The aim was to find the share of In replaced by Al at which the band gap of GaIn3O6 (R3) reached 2.532 eV, within 0.200 eV. This was done with HSE06@PBE calculations in GPAW. Prior to these calculations, PBE had been used to relax the crystal structures. The calculations were restricted to the settings 0, 33.3, 66.7 and 100 %, and no other values were accessible.

The first run, at 66.7 %, gave 4.478 eV.

The value lay above the target, but one run did not indicate the direction of change. A second run at 100 % gave 6.322 eV.

Drawing a straight line through the last two results placed the target near 32 %. The closest setting available was 33.3 %, and it gave 3.482 eV.

A straight line through the last two runs reached the target at about 11 %. The nearest available setting was 0 %, which gave 2.614 eV.

That value was close enough to 2.532 eV, and no further runs were made. In total the search took four runs.

The runs were recorded as follows, listed in the order of execution.

\begin{tabular}{lr}
\hline
share replaced (\%) & band gap (eV) \\
\hline
66.7 & 4.478 \\
100 & 6.322 \\
33.3 & 3.482 \\
0 & 2.614 \\
\hline
\end{tabular}